Target: a maximum zone-centre phonon frequency without LO shift of 285 cm⁻¹, give or take 20 cm⁻¹. Candidates: 15 crystals of three elements. Method: PET-OMAD-S in UPET, one crystal per run.

Earlier calculations give the bulk modulus for each candidate, as follows.

| candidate | bulk modulus (GPa) |
|---|---|
| CaGa2P2 (P6_3/mmc) | 66 |
| Ta3VC4 (P2_1/m) | 293 |
| Lu3InC (Pm-3m) | 89 |
| Cd5Se4S (R3m) | 53 |
| Ta4WC5 (C2/m) | 313 |
| TaVN2 (Pmm2) | 308 |
| Si5GeSn2 (Pmm2) | 69 |
| Nb2AsP (Pmm2) | 166 |
| CdHg2S3 (I-4m2) | 59 |
| Pb4CCl4 (I4/mmm) | 48 |
| Ta5NbC3 (P31m) | 223 |
| ZrMoSi (Fmmm) | 166 |
| Zn2HgSe3 (Imm2) | 58 |
| CuRhO2 (R-3m) | 178 |
| AlIn2As3 (P3m1) | 57 |

Earlier results on crystals of three elements link the two properties. Where the bulk modulus is higher, the maximum zone-centre phonon frequency without LO shift is mostly higher as well, and this guides which candidate to try.

1. The first crystal calculated is Zn2HgSe3. Result: 221 cm⁻¹.
2. Since that is too low, we pick a crystal with a higher bulk modulus, namely Lu3InC at 89 GPa. It gives 388 cm⁻¹.
3. A straight line through the last two results puts the target at a bulk modulus of about 70 GPa. Of the candidates left, Si5GeSn2 comes nearest, at 69 GPa, and gives 462 cm⁻¹.
4. That is further off, although the bulk modulus of Si5GeSn2 pointed the other way. So the bulk modulus is only a guide. The search continues. Since that is too high, we pick a crystal with a lower bulk modulus, namely CdHg2S3 at 59 GPa. It gives 272 cm⁻¹.

This crystal meets the condition, and the search ends here.